This section looks for one among 9 crystals of space group I-42m that contain selenium with a volume per atom of 28.85 Å³, within 0.20 Å³. Candidates are calculated one at a time with SevenNet-0 in SevenNet. The table lists each candidate with its mean atomic mass, which is already known.

\begin{tabular}{lr}
\hline
candidate & mean atomic mass (u) \\
\hline
ZrZnCu2Se4 & 74.95 \\
Ga2NiSe4 & 73.43 \\
GaInTl2Se4 & 113.65 \\
TiZnCu2Se4 & 69.53 \\
Zr3HfSe8 & 90.33 \\
Zn2InAgSe4 & 83.67 \\
Ag2HgGeSe4 & 100.61 \\
ZnCu2PbSe4 & 89.44 \\
CaZrAl2Se6 & 65.91 \\
\hline
\end{tabular}

Among crystals of space group I-42m that contain selenium, the mean atomic mass and the volume per atom mostly rise together. So a higher mean atomic mass points to a larger volume per atom. This guides the next choice.

The search starts with Zn2InAgSe4. It gives 26.28 Å³.

Since this is too low, Ag2HgGeSe4 is chosen next. Its mean atomic mass, 100.61 u, is higher. It gives 27.72 Å³.

This is too low. So the next candidate should have a higher mean atomic mass. It is GaInTl2Se4, with a mean atomic mass of 113.65 u. It gives 28.85 Å³.

That matches the target. No further crystal needs to be checked.